In this exercise, the biaxial strain in the (110) plane is varied until the mean nearest-neighbour distance of Ba2NbFeO6 (P4/mmm) lies within 0.0010 Å of 2.1491 Å. The mean nearest-neighbour distance is calculated with PBEsol in VASP 6.6.1. Keep in mind that calculations are possible at -1.6, -0.8, 0, +0.8 and +1.6 % only.

We start at 0 % and obtain 2.1378 Å.

So far the result is too low, and it is known that stretching a crystal usually moves its atoms apart. The search therefore continues with +1.6 % and obtains 2.1484 Å.

The target of 2.1491 Å is now met within the tolerance, and the search is complete.